This memo reports a search for the pressure at which Ba2TaBiO6 (R-3) has a minimum direct gap of 2.436 eV, to within 0.010 eV. All runs use PBEsol in SIESTA 5.4.2. Only the following settings can be checked: 0, 3, 6, 9 and 12 GPa.

Starting at 0 GPa yields 2.552 eV.

Run one was made at the end of the range and returned too high a value. That leaves settings on one side only. 3 GPa comes next and gives 2.499 eV.

A straight line through the last two runs reaches the target at about 6.6 GPa. The nearest available setting is 6 GPa, which gives 2.443 eV.

That is within tolerance of the target, so the search stops here.